### Finding a crystal with a given band gap among crystals that contain antimony

Our task is to find, among 12 crystals that contain antimony, a crystal with a band gap of 1.2 eV, within 0.1 eV. Each candidate is calculated in turn with GLLB-SC, using GPAW 26.7.0. Before these calculations were made, the crystal structures had been relaxed with a different method, PBEsol. To steer the search we use the mean atomic mass, which is already known for every candidate, as shown in the table below.

```
candidate          mean atomic mass (u)
Al3SbP2 (I-4m2)                   44.11
NaSbO3 (Pnma)                     38.55
Al3SbAs2 (P3m1)                   58.76
B8Sb4As3P (I-4m2)                 51.83
Al2SbP (R3m)                      51.67
AlGaSbAs (Pmm2)                   73.35
Ga8SbAs6P (Pmm2)                  72.50
NaSbN2 (R-3m)                     43.19
ScPb2SbO6 (Fm-3m)                 67.71
AlB2Sb3 (I-4m2)                   68.98
Ga3SbAs2 (Imm2)                   80.13
SbO2 (C2/c)                       51.25
```

For crystals that contain antimony, earlier results suggest that the mean atomic mass and the band gap tend to move in opposite directions: a higher mean atomic mass mostly comes with a smaller band gap. This helps us choose among the candidates. For the first candidate, NaSbO3, the band gap comes to 3.3 eV. As the last result is too high, we pick B8Sb4As3P, whose mean atomic mass of 51.83 u is higher, and find 1.1 eV. The result lies close enough to the target of 1.2 eV, and this crystal is therefore the one sought.